### Matching a set volume per atom for MnFe2 (CdI2 type) by varying the biaxial strain in the (0001) plane

At which biaxial strain in the (0001) plane does the volume per atom of MnFe2 (CdI2 type) come to 10.73 Å³, within 0.03 Å³? Calculations with MACE-MPA-0, run in MACE, are used to find out. Results can only be obtained for -1.5, -0.75, 0, +0.75 and +1.5 %.

The search begins at 0 %, which gives 11.08 Å³. At this stage the result is too high. It is known that stretching a crystal usually gives it more volume, so the search moved to −0.75 %, which gave 10.91 Å³.

The last two runs, joined by a straight line, reach the target at approximately −1.54 %. The next run is therefore at −1.5 %, which gives 10.75 Å³. This lies within the tolerance, so the search ends here.